Which of these 11 crystals of space group P6_3mc that contain germanium has an elastic constant C44 of 106.29 GPa, within 3.00 GPa? To find out, I calculate the elastic constant C44 for one candidate at a time with PBEsol in the unnamed plane-wave code.

The table below lists the formation energy for each candidate, taken from earlier calculations.

```
candidate  formation energy (eV/atom)
KGeSb                          -0.246
LiScGe                         -0.680
LiYGe                          -0.744
GeSn2C                          0.654
HfNiGe                         -0.792
NbNiGe                         -0.482
ScCdGe                         -0.395
LiLaGe                         -0.671
TaNiGe                         -0.406
ZrNiGe                         -0.851
LaCdGe                         -0.581
```

What helps here is that, for crystals of space group P6_3mc that contain germanium, earlier results show a higher formation energy mostly going with a lower elastic constant C44. I picked candidates on that basis. The first candidate was GeSn2C, with an elastic constant C44 of 30.20 GPa. Since the result is below the target, I moved to a lower formation energy and took ScCdGe (-0.395 eV/atom), which gave 51.32 GPa. The result lies below the target. The next candidate was ZrNiGe, with a lower formation energy of -0.851 eV/atom, and it gave 105.81 GPa. Since that is close enough to 106.29 GPa, this crystal is the one the search was meant to find, and the search ends after three runs.